Search among crystals of two elements for a prescribed band gap

Which of 13 crystals of two elements has a band gap of 3.26 eV within 0.10 eV? To answer this, the band gap was calculated candidate by candidate using B3PW91 in PySCF 2.15.1. Structural relaxation was carried out beforehand with r2SCAN.

The candidates and their known values of mean atomic mass are given in the table below.

```
candidate    structure  mean atomic mass (u)
Si7Ge               Pm                 33.65
PbSe         NiAs type                143.09
BaTe         rock salt                132.47
CdS           wurtzite                 72.23
SnTe         rock salt                123.16
BaS          rock salt                 84.70
HgSe       zinc blende                139.78
KCl          CsCl type                 37.27
PbSe         rock salt                143.09
TlCl         CsCl type                119.91
PbTe         NiAs type                167.40
SiSn          wurtzite                 73.40
BaSe         rock salt                108.15
```

The choice of candidates relied on earlier results for crystals of two elements, in which the band gap is mostly smaller where the mean atomic mass is higher.

The first candidate is BaTe, with a band gap of 2.55 eV.

To raise the result, a candidate with a lower mean atomic mass was selected: TlCl, with 119.91 u. It gives 3.20 eV.

This crystal is the one sought, and the search ends after two runs.